Biaxial strain in the (001) plane and the maximum zone-centre phonon frequency without LO shift of TiO2 (Fd-3m)

This section determines the biaxial strain in the (001) plane at which the maximum zone-centre phonon frequency without LO shift of TiO2 (Fd-3m) reaches 1006.9 cm⁻¹, within 0.7 cm⁻¹. The question is answered by calculations with LDA in VASP 6.6.1. Calculations can be performed only at the following settings: 0, +0.75, +1.5 and +2.25 %.

At 0 %, the first run produces a value of 1010.9 cm⁻¹.
Because the initial run employed an extreme setting and its result exceeded the target, the search can continue in one direction only. The setting +1.5 % is taken next and yields 1001.6 cm⁻¹.
Drawing a straight line through the two most recent runs gives an estimate of about +0.65 %. Of the available settings, +0.75 % lies nearest, and the run there gives 1006.5 cm⁻¹.
This value lies within the tolerance, and the search concludes.